At which pressure does the change in volume per atom of Cd3Te2Se (P3m1) equal -2.7 %, within 0.3 %? The question is answered by LDA calculations in VASP. Calculations can be carried out only at the following settings: 1.5, 3, 4.5 and 6 GPa.

Starting at 6 GPa, the calculation gives -9.2 %. The value from the first run was too low, and that run already used an extreme setting. So the search can only go one way. 3 GPa comes next and gives -5.2 %. Drawing a straight line through the two latest results gives about 1.1 GPa for the target. The run is made at 1.5 GPa, the nearest available setting, and yields -2.8 %. This satisfies the tolerance. In total the search comprised three runs.